This section looks for the biaxial strain in the (010) plane that gives Zn3Pt3Sn2 (Pmm2) a volume per atom of 16.76 Å³, allowing a tolerance of 0.02 Å³. The calculations were carried out with PBEsol in VASP. The calculations were limited to the settings -2, -1, 0, +1 and +2 %. Any answer therefore refers to one of these values rather than to a point in between.

Starting at 0 % gives a value of 16.88 Å³. It is known that stretching a crystal usually gives it more volume. As the result up to this point was too high, this pointed towards -1 %, which gave 16.75 Å³. Since this is within the tolerance, the search stopped at this point, having taken two runs. Interpolation between the runs places exactly 16.76 Å³ at about -0.92 %.